### Search among crystals of space group P3m1 for a target Young's modulus

This search looks among 14 crystals of space group P3m1 for a Young's modulus of 125.2 GPa, within 10.0 GPa, calculating one candidate at a time with MACE-MPA-0 in MACE 0.3.16. From earlier calculations, the volume per atom is known for every candidate:

```
candidate,volume per atom (Å³)
Si2GeC3,11.11
InAuS2,25.73
InAuPdSn,22.00
Zr2HfCN2,12.28
Fe2NiIr,12.77
HfV5CN5,9.60
Ti2TaCN2,10.53
InNi2CuSb,16.21
Hf2TiC2N,11.58
HfRuN,13.27
Mg3MnZn2O6,12.52
Zn6TeS5,21.61
Al3Pt4Ir,14.93
Hg2TeSe,34.06
```

In earlier results for crystals of space group P3m1, crystals with a larger volume per atom mostly show a lower Young's modulus, and the candidates are chosen accordingly. Starting with Si2GeC3, the Young's modulus comes out as 337.1 GPa. Zn6TeS5 follows, as its volume per atom of 21.61 Å³ is larger and the last result was too high. The result is 68.4 GPa. Since the result is too low, InNi2CuSb is chosen for its smaller volume per atom (16.21 Å³). It gives 118.6 GPa. The search is complete, since this crystal's result is within the tolerance.